Which of 11 crystals that contain tantalum has a mean nearest-neighbour distance of 2.76 Å, within 0.02 Å? I calculate the mean nearest-neighbour distance with PBE in GPAW 26.7.0, one candidate at a time.

For every candidate, the mean atomic mass is known in advance and given below.

```
candidate           mean atomic mass (u)
Ta2VC3 (Immm)                       74.8
Ta3NbC4 (Pmmm)                      85.5
TaIr3 (Cu3Au type)                 189.4
TaW3 (Cmmm)                        183.1
Li2TaNbS6 (R3)                      48.0
Ta2Cu (P4/mmm)                     141.8
Ta3Si (Pm-3n)                      142.7
Ta3NbSi4 (Pmm2)                     93.5
HfTaNb2Si4 (Pmmm)                   82.2
TaNbN2 (P4/mmm)                     75.5
TiTaVC (R3m)                        72.9
```

In earlier results for crystals that contain tantalum, the mean nearest-neighbour distance was mostly larger when the mean atomic mass was higher. This guides the search.

The search begins with Ta2Cu. Its mean nearest-neighbour distance is 2.61 Å. That is too low, so I take a crystal with a higher mean atomic mass next: TaW3, whose mean atomic mass is 183.1 u. It gives 2.75 Å. With this crystal the search is complete after two runs.